# Selecting one of the films that contain lithium by its ionisation energy

Which of the 12 films that contain lithium has an ionisation energy within 0.1 eV of 7.6 eV? I calculated the candidates in turn with r2SCAN, using the unnamed code.

The table below gives the band gap of the candidates, taken from earlier calculations.

| candidate | crystal structure | film | band gap (eV) |
|---|---|---|---|
| Li4HN(110) | I4_1/a | 5.1 Å | 1.94 |
| Li2SnN2(11-20) | P-3m1 | 4.9 Å | 0.77 |
| Li2MgZrO4(100) | I-4m2 | 4.2 Å | 4.38 |
| LiAgCl2(10-10) | R-3m | 6.4 Å | 1.79 |
| Li2ClF(11-20) | P3m1 | 7.1 Å | 6.38 |
| Li2Nb2SeO5(10-11) | – | 9 Å, Se at the surface | 2.45 |
| Li2NbBiO6(11-20) | R-3 | 7.8 Å | 1.55 |
| Li2SnF6(10-10) | P-31m | 8.7 Å | 6.51 |
| LiGaTe2(11-20) | – | 11 Å, Te at the surface | 1.03 |
| CaLi2SiO4(100) | I-42m | 5.0 Å | 4.02 |
| NaLi2Sc3N3Cl3(010) | Cm | 5.0 Å | 2.50 |
| Li3AlGa2Se3S3(010) | Cm | 5.5 Å | 2.04 |

Among films that contain lithium, a larger band gap has generally gone together with a higher ionisation energy in earlier results. The selection here is guided accordingly.

1. Starting with Li2MgZrO4(100), the result is 5.5 eV.
2. Since the result is below the target, I chose a crystal with a larger band gap, namely Li2SnF6(10-10) (6.51 eV), which gave 9.3 eV.
3. Since the result is above the target, I chose a crystal with a smaller band gap, namely Li2ClF(11-20) (6.38 eV), which gave 7.6 eV.

This is the crystal in question, and the search ends after three runs.